# Selecting from crystals with the antifluorite structure by volume per atom

This search identifies, among 12 crystals with the antifluorite structure, a crystal whose volume per atom equals 6.08 Å³ within 0.90 Å³, calculating one candidate at a time (LDA, VASP). For guidance, the mean atomic mass of each candidate is listed:

<table>
<tr><th>candidate</th><th>mean atomic mass (u)</th></tr>
<tr><td>Ca2C</td><td>30.7</td></tr>
<tr><td>Be2C</td><td>10.0</td></tr>
<tr><td>K2Pt</td><td>91.1</td></tr>
<tr><td>K2S</td><td>36.8</td></tr>
<tr><td>Mg2Si</td><td>25.6</td></tr>
<tr><td>Ir2P</td><td>138.5</td></tr>
<tr><td>Li2S</td><td>15.3</td></tr>
<tr><td>Al2Au</td><td>83.6</td></tr>
<tr><td>Na2S</td><td>26.0</td></tr>
<tr><td>Be2B</td><td>9.6</td></tr>
<tr><td>Mg2C</td><td>20.2</td></tr>
<tr><td>Al2Pt</td><td>83.0</td></tr>
</table>

For crystals with the antifluorite structure, earlier results link a higher mean atomic mass mostly to a larger volume per atom. This guides the selection. The first candidate, Al2Pt, gives 16.76 Å³. To lower the result, the next candidate has a lower mean atomic mass: Na2S at 26.0 u, yielding 21.72 Å³. The step to Na2S went the wrong way, showing that the mean atomic mass is not all that counts. We continue. Since the value lies above the target, we turn to Be2C, whose mean atomic mass is lower at 10.0 u. It gives 6.49 Å³. This is the crystal sought, found after three runs.